Choice of biaxial strain in the (110) plane for a target minimum direct gap in AgGaS2 (I-42d)

The biaxial strain in the (110) plane at which the minimum direct gap of AgGaS2 (I-42d) equals 1.554 eV, to within 0.006 eV, is found by calculations in VASP with r2SCAN. Only the following settings are available for calculation: -1.6, -0.8, 0, +0.8 and +1.6 %.

At 0 %, the first run yields 1.541 eV. This is too low. One run does not show which way to go, so a second run is made at +0.8 %. It gives 1.508 eV. Wrong direction. The next run, at -0.8 % on the other side, gives 1.573 eV. The search ends without a match. The neighbouring settings -0.8 % and 0 % give results on either side of 1.554 eV, and both lie outside the tolerance. The nearer of the two is 0 % (1.541 eV). Linear interpolation places the target at about -0.33 %.

The following table gives all runs in chronological order.

| strain (%) | minimum direct gap (eV) |
|---|---|
| 0 | 1.541 |
| 0.8 | 1.508 |
| -0.8 | 1.573 |